# Search over thickness of a film with (10-10) faces for a target mean nearest-neighbour distance of LiC6 (P6/mmm)

Calculations with MACE-MPA-0 in MACE 0.3.16 are used to find the thickness of a film with (10-10) faces at which the mean nearest-neighbour distance of LiC6 (P6/mmm) comes to 1.4920 Å, within 0.0040 Å. The choice of setting is confined to 3.7, 7.5, 11.2 and 14.9 Å, as runs cannot be performed anywhere else.

A first run was made at 14.9 Å, giving 1.5230 Å. Since the first run, at an extreme setting, gave a value that was too high, the settings on one side only are left. The next run is made with 11.2 Å, giving 1.5113 Å. Since the last step moved in the right direction but fell short, a run further on, at 3.7 Å, was made and gave 1.4519 Å. The target lies between the results at 3.7 Å and 11.2 Å, so 7.5 Å was tried next. It gave 1.4898 Å. The tolerance is met, so the search is ended here.

All completed runs are given in the following table, listed in the order in which they were made.

| thickness (Å) | mean nearest-neighbour distance (Å) |
|---|---|
| 14.9 | 1.5230 |
| 11.2 | 1.5113 |
| 3.7 | 1.4519 |
| 7.5 | 1.4898 |